This search looks for the biaxial strain in the (001) plane that brings the minimum direct gap of GaIn3N4 (C2/m) to 1.06 eV. A deviation of up to 0.01 eV is accepted. All runs use PBE in CP2K. The crystal structures were relaxed beforehand with PBEsol. Only the settings -1.6, -0.8, 0 and +0.8 % were available for the runs.

At 0 %, the calculation yields 0.98 eV. This is too low. One run does not show which direction to go, so a second run is made at -0.8 %. It gives 1.01 eV. A linear estimate from the last two points puts the target near -2.13 %. We run at -1.6 %, the closest setting available. The result is 1.06 eV. This value meets the target of 1.06 eV within the tolerance. The search is complete.

The runs described above are summarised here in the order in which they were performed.

| strain (%) | minimum direct gap (eV) |
|---|---|
| 0 | 0.98 |
| -0.8 | 1.01 |
| -1.6 | 1.06 |